You want to know which of 8 crystals of three elements comes to a maximum zone-centre phonon frequency without LO shift of 264.1 cm⁻¹, give or take 20.0 cm⁻¹. I work through them one at a time with PBEsol in the unnamed code. Each candidate's mean atomic mass, already known beforehand, is in the table below.

| candidate | structure | mean atomic mass (u) |
|---|---|---|
| Zn2CdCu | P4/mmm | 77 |
| Zr3CN | R3m | 60 |
| TiNbN | P3m1 | 52 |
| In2Ni3Ag | P-6m2 | 86 |
| BaV2H2 | P-3m1 | 48 |
| GaAgSn | R3m | 99 |
| Sc6AsN5 | P31m | 35 |
| YSc3N | Pm-3m | 48 |

Earlier results for crystals of three elements show that those with a higher mean atomic mass mostly have a lower maximum zone-centre phonon frequency without LO shift, and I use that to guide the choice. My first calculation is for BaV2H2 and gives 1647.5 cm⁻¹. Too high, so I move to a higher mean atomic mass. GaAgSn has 99 u and comes out at 163.2 cm⁻¹. Too low, so I move to a lower mean atomic mass. In2Ni3Ag has 86 u and comes out at 265.4 cm⁻¹. It falls within the tolerance, so this crystal is the one, found after three runs.